We ask which of 10 crystals of space group P-4m2 has an elastic constant C33 of 355 GPa, within 9 GPa. The elastic constant C33 is calculated with SevenNet-l3i5+D3(BJ) in SevenNet 0.13.0, one candidate at a time.

Earlier calculations provide the volume per atom for all of the candidates, summarised in the table that follows.

```
candidate	volume per atom (Å³)
InBN2	10.109
Ga2AsP	21.375
Ti2NiPtGe2	15.897
SiSnS4	23.094
TiSiS4	21.912
Al2AsP	21.372
Hf2NiPtGe2	17.760
In2AsP	27.048
SiGeS4	21.552
Zr2NiPtGe2	18.091
```

Earlier results give a useful pointer here: among crystals of space group P-4m2, those with a larger volume per atom tend, in most cases, to have a lower elastic constant C33.

The first candidate is Ti2NiPtGe2, and its elastic constant C33 comes out as 235 GPa.

That falls short of the target, which points to a smaller volume per atom. The next candidate is InBN2 (10.109 Å³), and it yields 359 GPa.

Since this result falls within the tolerance, this is the crystal that was sought, found after two runs.